### Minimum direct gap of Si5GeN8 (I-4) as a function of biaxial strain in the (001) plane

Search over biaxial strain in the (001) plane for Si5GeN8 (I-4). Target minimum direct gap: 3.51 eV ± 0.01 eV. Method PBEsol, program Quantum ESPRESSO 7.5. Runs are possible only at 0, +1, +2 and +3 %.

The starting run, at 0 %, yields 3.77 eV.

Too high on the first run, which already used an extreme setting. The search can only continue on the opposite side. +2 % gives 3.63 eV.

Drawing a line through the last two results gives about +3.7 %. At +3 % the result is 3.51 eV.

The target is met within tolerance after three runs. No further runs.

The table below lists every run from this entry in order of execution.

```
strain (%)  minimum direct gap (eV)
0                              3.77
2                              3.63
3                              3.51
```